# A target electronic permittivity among crystals of space group C2/c

This section describes a search over 11 crystals of space group C2/c. The target is an electronic permittivity of 5.10, with a tolerance of 0.10, and each electronic permittivity is computed with r2SCAN in the unnamed plane-wave code, one candidate at a time.

The table below gives the minimum direct gap for each candidate, taken from earlier calculations.

```
candidate  minimum direct gap (eV)
CaCdSi2O6                     4.56
CaZnSi2O6                     5.07
YTaO4                         4.82
ThTi2O6                       3.80
LiNbO3                        4.13
BiO2                          1.75
VAg3O4                        1.48
KSbS2                         1.90
Ta2O5                         3.85
YNbO4                         4.31
CaMgSi2O6                     5.96
```

In crystals of space group C2/c, as earlier results show, the electronic permittivity mostly decreases as the minimum direct gap becomes larger. This served as our guide in the search. The first candidate is CaCdSi2O6, and its electronic permittivity comes out as 3.04. Since the value is too low, the next choice is KSbS2, with a smaller minimum direct gap of 1.90 eV. Its result is 5.06. This crystal is the one the search was after. Finding it took two runs in total.